Here the aim is to adjust the biaxial strain in the (100) plane until the volume per atom of TiTa4WC6 (C2/m) comes within 0.1 Å³ of 10.6 Å³. Each run is a calculation with PBE in VASP 6.6.1. The available settings are limited to -2.4, -1.2, 0, +1.2 and +2.4 %, and the answer must be sought among these.

Our starting point is 0 %, which gives 10.9 Å³.

The value so far is too high. We know that stretching a crystal usually gives it more volume, so the next setting to try is -2.4 %. It gives 10.6 Å³. This is within the tolerance of the target, so the search ends here after two runs.